I wanted to find the shear strain between [001] and [010] at which MgAlSe2I (P2/m) has a mean nearest-neighbour distance of 2.564 Å (tolerance 0.002 Å), so I ran UPET 0.3.1 with PET-MAD-S 1.6 at several settings. Runs are possible only at 0, +1.8, +3.6 and +5.4 %.

I began with 0 %, which gave 2.602 Å. The value from my first run was too high, and that run had used the last setting available in that direction. That left one side only, so I tried +3.6 % and got 2.576 Å. Following a straight line through the last two results, I expected the target near +5.3 %. So I tried +5.4 %, the nearest setting, and got 2.565 Å. Close enough to the target, so I stopped here.